We now ask at which biaxial strain in the (001) plane the band gap of YGaN2 (P-4m2) reaches 1.421 eV, to within 0.007 eV, and we answer this with calculations using G0W0@PBEsol in VASP 6.6.1. All crystal structures had first been relaxed with PBEsol, and the calculations were then carried out on those structures. In answering this, we are restricted to the settings at which a run can be made, namely -3, -2, -1 and 0 %.

At 0 %, the first calculation gives a value of 1.282 eV. A value that is too low at an end of the range tells us which way to go, since settings exist on one side only. The next step is -2 %, and this run gives 1.375 eV.

A linear estimate from the last two runs places the target near -3.0 %. The nearest setting we can use is -3 %, and there the calculation gives 1.418 eV. The run at -3 % gives 1.418 eV, which meets the target, so we stop here after three runs.